### Strain along [001] under uniaxial stress needed for Hf2GeN4 (I-42d) to reach a target minimum direct gap

The objective was a minimum direct gap of 1.888 eV (tolerance 0.009 eV) for Hf2GeN4 (I-42d), adjusted through the strain along [001] under uniaxial stress. Runs were done in VASP with BEEF-vdW. The available runs covered -2.4, -1.2, 0, +1.2 and +2.4 %, and nothing in between or beyond.

Run one was done at −2.4 % and gave 1.758 eV. The search started from an end setting, where the value was found to be too low. This left settings on one side only. −1.2 % followed and yielded 1.801 eV.

By linear estimate from the two latest runs, the target lay near +1.2 %. The next run used +1.2 % and gave 1.887 eV. That value lay within the tolerance, and the search was closed.